# Looking through point defects in crystals that contain boron for a given maximum gap near the Fermi level

The question is which of 9 point defects in crystals that contain boron has a maximum gap near the Fermi level of 2.1 eV, within 0.1 eV. We calculate the maximum gap near the Fermi level with PBE in VASP, one candidate at a time.

The table below lists the distance to the site's neighbours for every candidate, taken from earlier calculations.

```json
[
  {"candidate": "GaBP2", "crystal structure": "P-4m2", "defect": "Mg-doped, cell of 32 atoms", "mean distance to neighbours (Å)": 2.403},
  {"candidate": "B6P", "crystal structure": "R-3m", "defect": "Si-doped, cell of 28 atoms", "mean distance to neighbours (Å)": 2.012},
  {"candidate": "BAs", "crystal structure": "wurtzite", "defect": "S-doped, cell of 36 atoms", "mean distance to neighbours (Å)": 2.026},
  {"candidate": "AlGa2B2P5", "crystal structure": "R3m", "defect": "As-doped, cell of 30 atoms", "mean distance to neighbours (Å)": 2.376},
  {"candidate": "RbNa2BO3", "crystal structure": "Pmmn", "defect": "Ge-doped, cell of 28 atoms", "mean distance to neighbours (Å)": 1.788},
  {"candidate": "AlBP2", "crystal structure": "Pm", "defect": "S-doped, cell of 24 atoms", "mean distance to neighbours (Å)": 2.376},
  {"candidate": "Ga2BP3", "crystal structure": "Pm", "defect": "In-doped, cell of 24 atoms", "mean distance to neighbours (Å)": 2.448},
  {"candidate": "Al2GaBP4", "crystal structure": "Pm", "defect": "Te-doped, cell of 32 atoms", "mean distance to neighbours (Å)": 2.311},
  {"candidate": "BN", "crystal structure": "–", "defect": "Ge-doped, sheet, cell of 32 atoms", "mean distance to neighbours (Å)": 1.826}
]
```

The choice is guided by earlier results for point defects in crystals that contain boron, in which a larger distance to the site's neighbours mostly came with a smaller maximum gap near the Fermi level.

First we calculate In-doped Ga2BP3. The result is 0.6 eV. Since that's too low, we look for a smaller distance to the site's neighbours. For Si-doped B6P the distance to the site's neighbours is 2.012 Å, and the result is 1.9 eV. We're under the target, so the next candidate should have a smaller distance to the site's neighbours. Ge-doped BN has 1.826 Å, and it comes out at 2.9 eV. So where does that leave us? Going by the results so far and the rule we used to steer the search, the crystal we want should have a distance to the site's neighbours somewhere between 1.826 Å and 2.012 Å. None of the candidates we haven't tried yet falls in that window. The closest we got was Si-doped B6P, at 1.9 eV, so after three runs this is where the search ends without a match.